Sought is the one among 9 crystals that contain lithium whose band gap equals 6.158 eV within 0.100 eV. Each candidate is calculated in turn with LDA using PySCF. Structural relaxation preceded the calculations and was done with PBEsol.

The following table lists the known mean atomic mass of every candidate.

| candidate | mean atomic mass (u) |
|---|---|
| Li2NbBiO6 (R-3) | 41 |
| BaLiBi (P6_3/mmc) | 118 |
| LiCl (rock salt) | 21 |
| Li2TaNbO6 (R-3) | 38 |
| LiZnN (half-Heusler) | 29 |
| LiPd2Bi (Pm-3m) | 107 |
| LiGa2AgO4 (P3m1) | 40 |
| BaLiAs (P6_3/mmc) | 73 |
| Li3BiS3 (R3c) | 47 |

For crystals that contain lithium, earlier results point to a trend: a higher mean atomic mass mostly comes with a smaller band gap. The choice of candidates follows it.

A first calculation, for Li2NbBiO6, yields a band gap of 1.327 eV. Since the result is too low, the next candidate has a lower mean atomic mass. LiCl, with 21 u, gives 6.137 eV. The target of 6.158 eV is met within the tolerance by this crystal, and no further candidates are needed.